Share of Fe replaced by Mg and the net spin moment per atom of FeO (rock salt)

We search for the share of Fe replaced by Mg that brings the net spin moment per atom of FeO (rock salt) to 1.5 μB within 0.1 μB, using r2SCAN in VASP. We can run calculations only at 0, 25, 50 and 75 %.

At 0 %, the first run yields 2.0 μB.

The search opens at the extreme end of the range, and the result there is too high. That leaves settings on one side only. We run 50 % next and obtain 1.0 μB.

A straight line through the last two runs reaches the target at about 25 %. The nearest available setting is 25 %, which gives 1.5 μB.

This lies within the tolerance around the target of 1.5 μB, so the search stops after three runs.